What pressure brings the mean nearest-neighbour distance of BaHfTi2O6 (R32) to a target value

Here the goal is a mean nearest-neighbour distance of 2.023 Å for BaHfTi2O6 (R32), within 0.001 Å, and the setting to vary is pressure. All runs use PBEsol in VASP. Keep in mind that calculations could only be done for 0, 3, 6 and 9 GPa.

First try: 3 GPa, which gives 2.018 Å. Here the physics helps: pressure usually brings the atoms closer together. With the current value too low, the search moves to 0 GPa, giving 2.023 Å. That matches 2.023 Å within tolerance, so the search is done.